The task is to determine the pressure that brings the lattice parameter c of H2SeO3 (P1) to 5.6849 Å, allowing a deviation of 0.0090 Å. Each run is a PET-MAD-S 1.6+D3(BJ) calculation in UPET 0.3.1. Consider only 0, 2, 4 and 6 GPa, since runs at any other setting are not possible here.

The run at 2 GPa returns 5.7631 Å. The current result is too high. It is known that pressure usually shortens the lattice parameters. The search therefore moves to 4 GPa, which gives 5.7287 Å. A linear estimate based on the last two runs gives about 6.5 GPa. At 6 GPa, the nearest available setting, the result is 5.6856 Å. The tolerance is satisfied, and the search is complete.